Which biaxial strain in the (100) plane gives Ti2NbWO8 (Pm) a density of 6.24 g/cm³, within 0.01 g/cm³? Runs with PBEsol in VASP 6.6.1 are used to find it. Runs are available only at 0, +1.2, +2.4 and +3.6 %.

At +3.6 %, the first run gives 6.21 g/cm³.

So far the result is too low. Because stretching a crystal usually lowers its density, the search moved to +2.4 %. That run gave 6.26 g/cm³.

No available setting reaches 6.24 g/cm³ within the tolerance. The bracketing neighbours are +2.4 % and +3.6 %. The closest result is 6.26 g/cm³, from +2.4 %. A straight line through both results crosses the target at roughly +2.9 %.